The question: at which biaxial strain in the (010) plane does the density of AlGa4P5 (Imm2) reach 3.737 g/cm³, within 0.005 g/cm³? We answer it with PET-OMat-S calculations in UPET. The setting is limited to a fixed set. It can take -1.5, -1, -0.5 and 0 %, and nothing in between.

At −1 %, the first run gives 3.721 g/cm³.

We try −1.5 % next, because the value is too low and stretching a crystal usually lowers its density. The run gives 3.747 g/cm³.

The neighbours −1.5 % and −1 % enclose the target of 3.737 g/cm³. Still, neither result is within the tolerance. The best available setting is −1.5 %, with 3.747 g/cm³. A linear estimate places the target at roughly −1.31 %.